We have 10 crystals of space group P3m1 that contain nitrogen and want one whose shear modulus is 33.5 GPa, plus or minus 5.0 GPa. One candidate at a time, we calculate it with r2SCAN in the unnamed plane-wave code.

Earlier calculations give us the formation energy for each candidate. They are collected here:

| candidate | formation energy (eV/atom) |
|---|---|
| Hf2WCN2 | -0.935 |
| ZrCdN2 | -0.926 |
| ScAl3Ga2N6 | -1.296 |
| ZrHf2C2N | -1.445 |
| HfWN | -0.720 |
| Zr2TaC2N | -1.201 |
| ZrNbN | -1.162 |
| InBPN | -0.240 |
| AlIn3As3N | -0.211 |
| Hf2TiC2N | -1.390 |

Among crystals of space group P3m1 that contain nitrogen, a higher formation energy has mostly gone with a lower shear modulus in earlier results, so we can use the formation energy as a guide. We start with Zr2TaC2N, and its shear modulus comes out at 178.9 GPa. The value is above the target, so we move to InBPN, with its higher formation energy of -0.240 eV/atom. It gives 79.7 GPa. Since that's too high, we look for a higher formation energy. For AlIn3As3N the formation energy is -0.211 eV/atom, and the result is 31.0 GPa. That is within the tolerance, so this crystal is the one we were looking for, found after three runs.